For Mg5Cd2O7 (I4/mmm), we look for the biaxial strain in the (001) plane that gives a minimum direct gap of 2.351 eV (within 0.020 eV). Calculations with PBE in VASP will tell us. The answer must come from the settings we can actually run. Those are -3, -1.5, 0, +1.5 and +3 %, and only those.

First try: -1.5 %. This gives 2.448 eV.

The value is above the target. With a single point we cannot yet see the direction. We try 0 %. The result is 2.348 eV. This is within the tolerance, and the search ends. In total we made two runs.